Which strain along [11-20] under uniaxial stress gives TiTa8AlC6 (P-6m2) a density of 12.71 g/cm³? We accept results within 0.01 g/cm³. The calculations use the unnamed code with PBE. The available settings are -3, -2, -1 and 0 %. Runs at any other setting are not possible.

The first setting is 0 %. It gives 12.65 g/cm³. From physics we know that stretching a crystal usually lowers its density. The current value is too low, so we move to -2 %. The result is 12.77 g/cm³.

Fit a straight line to the last two points. It predicts the target at about -1.0 %. So we try -1 %, which gives 12.71 g/cm³. The result lies within the tolerance of the target value. We stop.

The runs are summed up in the table that follows. They appear in the order in which they were made.

| strain (%) | density (g/cm³) |
|---|---|
| 0 | 12.65 |
| -2 | 12.77 |
| -1 | 12.71 |